This section looks at the volume per atom of GaInN2 (P3m1). We look for the biaxial strain in the (10-10) plane where it equals 13.7 Å³, within 0.1 Å³. All runs use PET-OMat-S in UPET. Only the following settings are possible for the runs: -1, 0, +1 and +2 %.

We begin with a run at 0 %. It gives 13.9 Å³. The value so far is too high. We know that stretching a crystal usually gives it more volume. So the next run used -1 %. It gave 13.7 Å³. This is within the tolerance, and the search is finished.